For C (diamond), the biaxial strain in the (001) plane is varied until the mean nearest-neighbour distance lies within 0.002 Å of 1.566 Å. The mean nearest-neighbour distance at each setting is calculated with vdW-DF-cx in VASP 6.6.1. Runs are available only at 0, +1.2, +2.4 and +3.6 %.

Run 1 at 0 %: 1.544 Å.
The result so far is too low. Since stretching a crystal usually moves its atoms apart, the next run uses +2.4 %, which gives 1.566 Å.
The result matches the target of 1.566 Å within the tolerance, so the search stops after two runs.